### Which of the crystals with the Heusler structure that contain silver has the wanted volume per atom

Among 10 crystals with the Heusler structure that contain silver, we looked for one with a volume per atom of 17.341 Å³, within 0.200 Å³. The volume per atom was calculated with PET-OMAD-S in UPET 0.3.1, candidate by candidate.

We already had the mean atomic mass of all candidates. Here it is.

```
candidate	mean atomic mass (u)
Zn2AgAu	108.90
TiZnAg2	82.25
Li2AgAu	79.68
LiAg2Sn	85.35
Al2AgPd	67.06
Li2AgBi	82.68
Ba2AgSb	126.07
LiAg2Si	62.69
ZrCdAg2	104.84
ScAlAg2	71.92
```

The choice followed earlier results for crystals with the Heusler structure that contain silver. In these, the volume per atom was mostly larger where the mean atomic mass was higher. The search began with ZrCdAg2, which gave 18.416 Å³. Too high. The next candidate needed a lower mean atomic mass. LiAg2Sn had 85.35 u and gave 17.517 Å³. The crystal matched the target. We stopped here.